Calculations with PET-OMAD-S in UPET are carried out at several settings of strain along [010] under uniaxial stress in order to determine where the volume per atom of TiTa2VC4 (C2/m) reaches 10.20 Å³, within 0.01 Å³. Calculations are available only at the following settings: -2.4, -1.2, 0, +1.2 and +2.4 %.

An initial calculation at +2.4 % yields 10.26 Å³. At this stage the result is too high. It is known that stretching a crystal usually gives it more volume. The search therefore moves to 0 %, where the calculated value is 10.15 Å³. On a linear estimate from the last two runs, the target lies near +1.1 %. The closest setting available is +1.2 %, and the result there is 10.20 Å³. This value agrees with the target of 10.20 Å³ within the tolerance, so no further run is required.